At which thickness of a film with (001) faces does the surface energy of NiSi (P2_13) come to 0.847 J/m², within 0.005 J/m²? Calculations with PET-OMat-S in UPET 0.3.1 give the answer. Calculations are available only at the following settings: 4.5, 6.7, 8.9 and 11.2 Å.

The search begins with a run at 6.7 Å. The result is 0.888 J/m². The result is above the target. A single run does not tell us the direction, so a second one follows at 11.2 Å, giving 0.830 J/m².

With the target somewhere between the results at 6.7 Å and 11.2 Å, the next run goes to 8.9 Å and gives 0.845 J/m². With this result the target of 0.847 J/m² is met, and the search ends.